### Choice of a crystal with a prescribed volume per atom from crystals of space group I-4

Which of 11 crystals of space group I-4 comes to a volume per atom of 34.38 Å³, within 0.50 Å³? Calculations with r2SCAN in the unnamed plane-wave code, made one candidate at a time, answer this.

The mean atomic mass of each candidate is already known and is listed below.

```
candidate    mean atomic mass (u)
ScTaVAlO8                      36
GaAuSiSe4                      87
AlGaAg2Se4                     79
In5AsP4                        77
GaInCdTe4                     115
Tl2CuAgTe4                    136
Na2CuPS4                       34
GaAgSiSe4                      75
GaCuSiSe4                      68
MgGa2Se4                       69
CdCuAgSiTe4                   103
```

Among crystals of space group I-4, a higher mean atomic mass has mostly gone with a larger volume per atom in earlier results. This guided the choice of candidates.

1. I began with CdCuAgSiTe4, which gave 29.68 Å³.
2. This is too low, so I turned to a crystal with a higher mean atomic mass: GaInCdTe4, whose mean atomic mass is 115 u. It gave 34.29 Å³.

With this result inside the tolerance, this crystal is the one sought, found after two runs.